# Which of the crystals that contain lanthanum has the wanted refractive index

We look for a crystal among 12 crystals that contain lanthanum with a refractive index of 2.41. A deviation of up to 0.02 is accepted. Each candidate is calculated separately with the unnamed plane-wave code at the r2SCAN level. For each candidate, the band gap is known from earlier calculations. The table lists these values.

| candidate | band gap (eV) |
|---|---|
| Cs2LiLaCl6 (Fm-3m) | 5.19 |
| LaTaO4 (Cmc2_1) | 3.88 |
| La2HSe2F (P-6m2) | 2.23 |
| KLaHf2O6 (Amm2) | 4.10 |
| LaClO (P4/nmm) | 4.57 |
| La3YO6 (Cm) | 4.30 |
| La4TeSO4 (Cmmm) | 2.79 |
| LaMg2TaO6 (C2/m) | 3.69 |
| La2MgSiO6 (R-3) | 4.45 |
| Sr2LaNbO6 (Fm-3m) | 3.62 |
| La2ZnSiO6 (R-3) | 4.64 |
| LaYSe3 (Pnma) | 2.22 |

In earlier results for crystals that contain lanthanum, candidates whose band gap is larger mostly have a refractive index that is lower. We rely on this when choosing.

We start with La2MgSiO6. The result is 2.09. The result is below the target. The next candidate should have a smaller band gap. We take La4TeSO4, whose band gap is 2.79 eV, and get 2.38. Below target. The next choice is La2HSe2F, with a smaller band gap of 2.23 eV. Its result is 2.54. The band gap range left open by the search is 2.23 eV to 2.79 eV. This range follows from the results so far and the rule used to pick candidates. There are no untried candidates inside it. The search therefore ends here, after three runs. Of the crystals tried, La4TeSO4 came closest with 2.38.